Screening films that contain antimony by work function

The question is which of 8 films that contain antimony has a work function of 4.29 eV, within 0.02 eV. The work function is calculated for one candidate at a time with AM05 in SIESTA 5.4.2. Earlier calculations already give the mean nearest-neighbour distance for every candidate. These values are collected in the following table.

```
candidate	crystal structure	film	mean nearest-neighbour distance (Å)
InCu2Sb(11-20)	P-6m2	10.5 Å	2.58
Cu6SnSb(0001)	–	8 Å, Sb at the surface	2.59
Cu2Au2SnSb(001)	–	13 Å, Sb at the surface	2.69
CrPdSbAs(10-10)	–	7 Å, As at the surface	2.57
SbAs(11-20)	R3m	4.0 Å	2.73
Ni2Au2SnSb(001)	–	12 Å, Sb at the surface	2.65
CrPdSb2(10-10)	–	7 Å, Sb at the surface	2.69
CrPdSbP(10-10)	–	7 Å, P at the surface	2.50
```

For films that contain antimony, earlier results suggest that a larger mean nearest-neighbour distance mostly goes with a smaller work function, and the choice of candidates follows this.

First candidate: Ni2Au2SnSb(001), with a work function of 4.51 eV.

That is too high, so the next candidate should have a larger mean nearest-neighbour distance: SbAs(11-20), with 2.73 Å. It gives 4.28 eV.

The search is complete after two runs, since this crystal is the one that was looked for.